# Adjusting the share of Sn replaced by Si to set the density of Sn (I4_1/amd)

To determine at which share of Sn replaced by Si the density of Sn (I4_1/amd) comes to 3.10 g/cm³ (within 0.20 g/cm³), we performed a series of PET-OMAD-S calculations with UPET. Runs can be carried out only at 0, 12.5, 50, 75 and 100 %, with no intermediate settings.

A first calculation at 0 % gives a value of 7.36 g/cm³. With the first run placed at one end of the range of settings and its result too high, all remaining candidates lie on a single side. Among them, 50 % comes next, and it gives 5.78 g/cm³. Moving in the same direction to 100 %, since the last step had not gone far enough, we find 3.10 g/cm³. The value is within the tolerance, which ends the search.